Which of 8 sheets that contain tellurium has an energy above the bulk of 0.47 J/m², within 0.01 J/m²? The energy above the bulk is calculated with r2SCAN+D3(BJ) in VASP, one candidate at a time.

Earlier calculations give the layer spacing for every candidate. The values are as follows.

```
candidate	form	layer spacing (Å)
GaInTeSe	2 layers	8.49
W2TeSe2S	2 layers	6.73
NbWTe4	2 layers	6.93
PtTe	4 layers	6.75
TaPtTe5	2 layers	6.77
GaTe	3 layers	8.48
InTe	3 layers	8.97
Sb4Te2Se3S	2 layers	9.87
```

For sheets that contain tellurium, earlier results indicate that the energy above the bulk is mostly lower where the layer spacing is larger. This serves as a guide. For the first candidate, PtTe, the calculated energy above the bulk is 0.77 J/m². Since the value is too high, the search moves to a larger layer spacing. GaInTeSe, with 8.49 Å, gives 0.27 J/m². The result falls short of the target. The next candidate should have a smaller layer spacing, and NbWTe4, at 6.93 Å, is chosen. It yields 0.48 J/m². The search is complete. This crystal is the one that was looked for.